Calculations at the PBEsol level in the unnamed code are used here to find at which biaxial strain in the (001) plane the volume per atom of Si7C (C2/m) equals 17.349 Å³, within 0.030 Å³. The available settings are 0, +0.75, +1.5 and +2.25 %, and runs at settings in between are not possible.

The search begins at 0 %, which gives 17.167 Å³. The value so far is too low. Because stretching a crystal usually gives it more volume, the next run uses +0.75 %, which gives 17.351 Å³.

Here the result falls within the tolerance around the target 17.349 Å³, and the search ends. For exactly 17.349 Å³, the interpolated setting is about +0.742 %.